## Searching sodium-doped crystals for a crystal with a given change in volume per atom

The task is to find which of 9 sodium-doped crystals has a change in volume per atom of -0.73 %, within 0.08 %. The change in volume per atom is calculated for one candidate at a time with r2SCAN+SOC in the unnamed plane-wave code. For each candidate, the distance to the site's neighbours is already known from earlier calculations:

```
candidate   crystal structure                      defect  mean distance to neighbours (Å)
W                         bcc  Na-doped, cell of 32 atoms                           2.7857
Cu2HgSnTe4              I-42m  Na-doped, cell of 32 atoms                           2.9268
KNbO3                    Amm2  Na-doped, cell of 30 atoms                           2.8380
Au5Sn                     R32  Na-doped, cell of 24 atoms                           2.9315
HfC                 rock salt  Na-doped, cell of 32 atoms                           2.4318
Au                        fcc  Na-doped, cell of 27 atoms                           2.8953
AuSn                NiAs type  Na-doped, cell of 32 atoms                           2.9649
Sc2C                CdI2 type  Na-doped, cell of 27 atoms                           2.5704
Cu2ZnSnS4                 I-4  Na-doped, cell of 32 atoms                           2.5720
```

The choice of candidate follows a trend from earlier results for sodium-doped crystals: where the distance to the site's neighbours is larger, the change in volume per atom is mostly smaller.

First calculated is Na-doped HfC. Its change in volume per atom comes out as 0.69 %.

To lower the result, the search moves to a larger distance to the site's neighbours, choosing Na-doped W (2.7857 Å). Its result is 0.17 %.

With the value too high, Na-doped Au5Sn follows, with a larger distance to the site's neighbours of 2.9315 Å. It yields -0.78 %.

That is within the tolerance, which ends the search with this crystal.